In this exercise, we search 12 crystals that contain lead for one with a minimum direct gap of 2.31 eV, to within 0.07 eV. Each candidate is calculated separately with WC in Quantum ESPRESSO. All calculations start from structures relaxed beforehand with r2SCAN.

For every candidate, the mean atomic mass is known in advance. Here are the values:

```
candidate         structure  mean atomic mass (u)
LiRePb2O6             Fm-3m                  70.4
ZrTiPb2O6              I4mm                  64.9
MoPbO4               I4_1/a                  61.2
ZrSnPb2O6              P4mm                  72.0
NbPb2SbO6              Pmm2                  72.5
SrHf2PbO6            P4/mmm                  74.8
Pb3Te2Se              P-3m1                 159.3
BaTi2PbO6              Amm2                  53.6
PbTiO3                 I4/m                  60.6
BePb2SeS2              P3m1                  94.4
CaHfPb2O6              P4mm                  72.9
TlPbI3     cubic perovskite                 158.5
```

To choose the next candidate, we use a trend seen in earlier results for crystals that contain lead: those with a higher mean atomic mass mostly have a smaller minimum direct gap. We start with BePb2SeS2. Its minimum direct gap is 1.24 eV. Too low. Next is BaTi2PbO6, whose mean atomic mass is lower, at 53.6 u. Its result is 2.51 eV. Drawing a straight line through the last two points, we expect the target at a mean atomic mass of about 60.0 u. We pick PbTiO3, whose mean atomic mass of 60.6 u is nearest, and get 2.26 eV. That meets the target of 2.31 eV within the tolerance, so this is the crystal we wanted.